One of 10 crystals of space group Cc is wanted whose minimum direct gap is 0.52 eV within 0.08 eV. The minimum direct gap comes from PBE runs in GPAW, one crystal per run. The candidates and their formation energies, as obtained in earlier calculations:

| candidate | formation energy (eV/atom) |
|---|---|
| TiSiN2O | -1.635 |
| BiSbS3 | -0.240 |
| SiO2 | -2.692 |
| AlInO3 | -2.151 |
| Cu2SnO3 | -0.742 |
| AlAgTeSe | -0.479 |
| BiSbSe3 | -0.239 |
| BiSbTe3 | -0.067 |
| SrAgAsS3 | -0.778 |
| ZrSi2N4 | -1.019 |

The formation energy serves as a guide here, since earlier results for crystals of space group Cc show that a higher formation energy mostly comes with a smaller minimum direct gap.

First run: BiSbSe3, giving 0.99 eV.

The result is above the target. We move to a higher formation energy and take BiSbTe3 (-0.067 eV/atom), which gives 0.50 eV.

This crystal matches the target value 0.52 eV, so the search stops after two runs.